Among 11 films that contain nitrogen, one with a band gap of 2.511 eV, within 0.090 eV, was sought. Candidates were calculated one after another with PBE in the unnamed code. The table below records the mean nearest-neighbour distance of each candidate, taken from earlier calculations.

| candidate | crystal structure | film | mean nearest-neighbour distance (Å) |
|---|---|---|---|
| AlBN2(010) | Pmc2_1 | 10.1 Å | 1.6643 |
| ZrTiInN(11-20) | P-6m2 | 8.0 Å | 2.3062 |
| AlN(10-10) | wurtzite | 8.1 Å | 1.8307 |
| ZnGeN2(11-20) | R3m | 8.1 Å | 1.8650 |
| Sc3InN4(110) | P4/mmm | 9.1 Å | 2.2070 |
| HfW5N6(10-10) | P-31m | 13.0 Å | 2.1422 |
| GaInAsN(11-20) | R3m | 3.7 Å | 2.1107 |
| TaN(11-20) | WC type | 5.9 Å | 2.1171 |
| Sc2VN3(10-10) | P-3m1 | 10.7 Å | 2.0647 |
| TaWN2(100) | Imm2 | 5.8 Å | 2.0995 |
| Ge3N4(0001) | P6_3/m | 6.2 Å | 1.7983 |

Earlier results for films that contain nitrogen showed that those with a larger mean nearest-neighbour distance mostly had a smaller band gap. This trend guided the choice of candidates. For ZrTiInN(11-20), the first candidate, the result was 0.000 eV. The result lay below the target. The next candidate, AlN(10-10), had a smaller mean nearest-neighbour distance (1.8307 Å) and gave 2.525 eV. This crystal met the target, so the search stopped here.